A search over the thickness of a film with (101) faces for a wanted density of states near the Fermi level of FeNi (P4/mmm)

For FeNi (P4/mmm), the thickness of a film with (101) faces is to be found at which the density of states near the Fermi level comes to 0.923 states/eV per atom ± 0.005 states/eV per atom. Each setting is calculated with PBE in GPAW. Within this protocol, a run can be made at each of 6.2, 8.2, 10.3 and 12.3 Å, and at no setting outside this list.

Run 1 is made at 8.2 Å. It gives 0.899 states/eV per atom.

The value is too low so far. To learn how it responds, the next run is at 6.2 Å, giving 0.920 states/eV per atom. With this the target of 0.923 states/eV per atom is met within the tolerance, and the search is complete.